Among 9 crystals that contain nitrogen, one with a band gap of 0.4 eV, within 0.1 eV, was searched for by calculating candidates one by one with MS2 in GPAW. All calculations were performed on structures relaxed beforehand with LDA.

For every candidate, the mean atomic mass is available beforehand, as listed below.

| candidate | mean atomic mass (u) |
|---|---|
| YScInN3 (Imm2) | 48.5 |
| YScGaN3 (Imm2) | 40.9 |
| AlN (wurtzite) | 20.5 |
| Al3Ga5Sb3As2N3 (P3m1) | 61.7 |
| GaInAsN (P3m1) | 68.4 |
| GaInN2 (P3m1) | 53.1 |
| ScAlInN3 (P3m1) | 38.1 |
| Al3Ga5As5N3 (P3m1) | 52.9 |
| GaInN2 (Pmn2_1) | 53.1 |

Earlier results for crystals that contain nitrogen show that those with a higher mean atomic mass mostly have a smaller band gap, and this trend guided the choice of candidates.

With AlN as the first candidate, the band gap is 4.7 eV. Being too high, the value calls for a higher mean atomic mass. For Al3Ga5Sb3As2N3, with 61.7 u, the result is 0.0 eV. Being too low, the value calls for a lower mean atomic mass. For GaInN2 (P3m1), with 53.1 u, the result is 0.4 eV. With this result within the tolerance, the crystal meets the target of 0.4 eV, and no further candidates were examined.